**Finding a crystal with a given Young's modulus among crystals of space group P4/mmm**

Our task is to find a crystal. It should have a Young's modulus of 100.7 GPa, within 7.0 GPa. The candidates are 9 crystals of space group P4/mmm, and we calculate them one by one with vdW-DF-C09 in SIESTA 5.4.2.

We already know the mean nearest-neighbour distance for every candidate from earlier calculations. Here they are.

```
candidate   mean nearest-neighbour distance (Å)
YH2F                                     2.1263
CaSn3Se2S2                               2.9454
WSO2                                     2.0146
Ni2CN                                    2.0130
HfTiPb2O6                                2.1404
RbTlH2                                   2.9597
Ca2SO                                    2.6441
WS2O                                     2.1164
AgAu                                     2.8738
```

For crystals of space group P4/mmm, a larger mean nearest-neighbour distance mostly goes with a lower Young's modulus. Earlier results show this. It helps us pick the next candidate.

We start with CaSn3Se2S2. The calculation gives 81.3 GPa. This result is too low. So we pick a crystal with a smaller mean nearest-neighbour distance. We choose AgAu, whose mean nearest-neighbour distance is 2.8738 Å. It gives 97.3 GPa. Here we have found the crystal we were looking for. No more candidates need checking.